### Screening crystals that contain cobalt for a chosen density

The aim is to find, among 9 crystals that contain cobalt, a crystal whose density is 8.83 g/cm³ to within 0.20 g/cm³. Each candidate is calculated in turn with MACE-MPA-0 using MACE.

The mean atomic mass, known beforehand for all candidates, is given in the table below.

```
candidate           mean atomic mass (u)
Fe4Co3Pt (Cmmm)                     74.4
Co5Pd2 (C2/m)                       72.5
MnCoS2 (R-3m)                       44.5
Co2NiIr (Pmmm)                      92.2
ZnCo3NiCu3 (P-6m2)                  61.4
LaCoSi (P4/nmm)                     75.3
Sc2CoSnO6 (P-6m2)                   36.4
Fe3Co4Pd5 (Pmmm)                    77.9
Co2NiSi6 (Immm)                     38.3
```

Since earlier results for crystals that contain cobalt show that a higher mean atomic mass mostly comes with a higher density, that relation is used to decide which candidate to try.

The search begins with Co2NiIr, for which the density is 12.73 g/cm³. That is too high, so the next candidate should have a mean atomic mass that is lower: ZnCo3NiCu3, with 61.4 u. It gives 8.81 g/cm³. Since this meets the target value 8.83 g/cm³, the search is finished.